Locating a required minimum direct gap among crystals that contain sulfur

Calculations with r2SCAN in the unnamed code are used to find which of 9 crystals that contain sulfur has a minimum direct gap of 1.793 eV to within 0.050 eV, treating one candidate at a time.

The following table lists the candidates with their previously known mean atomic mass.

| candidate | structure | mean atomic mass (u) |
|---|---|---|
| Cd6SeS5 | P-62m | 76 |
| Cu2B2SeS3 | C2 | 40 |
| PtSnS4 | Imma | 74 |
| Cd4TeSe2S | P3m1 | 96 |
| KAgSb2S4 | C2 | 65 |
| ZnCd3HgS5 | Cm | 76 |
| BaZrS3 | P6_3/mmc | 65 |
| CdHg2S3 | Imm2 | 102 |
| CsFeS2 | Immm | 63 |

Earlier results for crystals that contain sulfur show that those with a higher mean atomic mass mostly have a smaller minimum direct gap. This guides the choice of candidates.

1. Beginning with PtSnS4, the calculation yields a minimum direct gap of 1.401 eV.
2. To bring the result up, a candidate with a lower mean atomic mass is needed. The next calculation is for CsFeS2, with a mean atomic mass of 63 u, and gives 1.618 eV.
3. The result lies below the target. Moving to a lower mean atomic mass, the next candidate is Cu2B2SeS3 (40 u), which gives 1.805 eV.

This lies within the tolerance, and the crystal is accordingly the one being looked for.